For AlB2PN2 (Cm), which biaxial strain in the (001) plane gives a strain normal to the plane of 0.351 % within 0.040 %? Calculations with PBE+D3(BJ) in VASP decide. Given: calculations can be carried out at -1, -0.5, +0.5 and +1 % and at no intermediate or further setting.

The first run is at +1 % and gives -0.426 %.

The value so far is too low. Since a crystal that is stretched in a plane usually gets thinner across it, the next setting is +0.5 %, on the side this indicates. It gives -0.207 %.

A straight line through the last two runs reaches the target at about -0.77 %. The nearest available setting is -1 %, which gives 0.348 %.

The result lies within the tolerance around the target 0.351 %. The search stops after three runs.